This search looks for the shear strain between [0001] and [1-100] that gives GaBP2 (R3m) a Debye temperature of 590.71 K, within 0.80 K. All runs use PBEsol in Quantum ESPRESSO. The available settings are 0, +1.8, +3.6 and +5.4 %. No others can be run.

At +3.6 %, the first calculation gives 597.07 K.

This is too high. One run does not show which way to go, so a second run is made at +5.4 %. It gives 591.03 K.

The value is within the tolerance. The target was 590.71 K. Runs made: two runs.